**Search over shear strain between [100] and [001] for a target minimum direct gap of Al4SeC2S (I-4)**

For Al4SeC2S (I-4), the shear strain between [100] and [001] was sought at which the minimum direct gap equalled 1.242 eV to within 0.009 eV. The minimum direct gap was calculated with PBEsol using Quantum ESPRESSO. Runs were possible only at the following settings: 0, +1.8, +3.6 and +5.4 %.

A first calculation was carried out at 0 % and gave 1.347 eV. Because the opening run sat at an extreme of the range and its result exceeded the target, the search continued from the one side left open. Setting +3.6 % was tried next and yielded 1.242 eV. This met the target of 1.242 eV within the tolerance, and no further runs were made.